**Search for a target bulk modulus among crystals that contain gallium**

This section looks for a bulk modulus of 104.6 GPa, to within 6.0 GPa, among 11 crystals that contain gallium. The bulk modulus of each candidate is computed separately with HSE06 in the unnamed code. Earlier calculations give the mean nearest-neighbour distance for every candidate, as shown in the following table.

| candidate | structure | mean nearest-neighbour distance (Å) |
|---|---|---|
| GaAs | rock salt | 2.664 |
| YGaCO | P6_3mc | 2.055 |
| ZnAlGaSiAs4 | I-4 | 2.402 |
| LaAlGa | P-6m2 | 2.804 |
| Al2GaSbAs2 | P3m1 | 2.493 |
| Sc4GaN5 | R-3m | 2.210 |
| TaNbGa2O8 | P2 | 1.920 |
| GaSb | rock salt | 2.869 |
| HfZn3AlGa2 | C2/m | 2.768 |
| LiGaSe2 | I-42d | 2.450 |
| GaN | rock salt | 2.105 |

For crystals that contain gallium, earlier results indicate that the bulk modulus is mostly lower where the mean nearest-neighbour distance is larger. The choice of candidates follows this.

1. Starting with LiGaSe2, the result is 39.3 GPa.
2. Being below the target, this calls for a smaller mean nearest-neighbour distance. Sc4GaN5, at 2.210 Å, gives 221.3 GPa.
3. Joining the last two results by a straight line gives about 2.364 Å as the mean nearest-neighbour distance for the target. ZnAlGaSiAs4, with 2.402 Å, is nearest among those left and gives 74.7 GPa.

After three runs, the search was closed without finding the sought crystal. The results indicate that a match requires mean nearest-neighbour distance from 2.210 Å to 2.402 Å. None of the candidates not yet computed lies within these bounds. The best result was 74.7 GPa, obtained for ZnAlGaSiAs4.